Using SIESTA with PBE, I determine at which pressure the density of TaMo7 (C2/m) is 11.614 g/cm³, to within 0.030 g/cm³. The protocol allows runs at 0, 4, 8 and 16 GPa and at no other settings.

Run 1 is at 8 GPa. It gives 11.299 g/cm³. The result so far is too low. Since pressure raises the density, I move to 16 GPa, which gives 11.599 g/cm³. This is close enough to 11.614 g/cm³, so no further run is needed.